### Finding the share of Si replaced by Hf that gives TiSi3O8 (Immm) a target effective hole mass

At which share of Si replaced by Hf does the effective hole mass of TiSi3O8 (Immm) come to 1.649 mₑ, within 0.030 mₑ? We answer this with calculations using PBEsol in Quantum ESPRESSO 7.5. The setup permits runs at 0, 33.3, 66.7 and 100 %. No intermediate or further settings enter the calculation.

We start at 100 % and obtain 1.966 mₑ. The first run uses the outermost setting and returns a value that is too high, so every remaining candidate lies on one side of it. The next run uses 66.7 % and gives 1.768 mₑ.

A linear estimate from the last two runs places the target near 47 %. We run at 33.3 %, the closest setting available, and obtain 1.649 mₑ. The result meets the target of 1.649 mₑ within the tolerance, so the search stops here.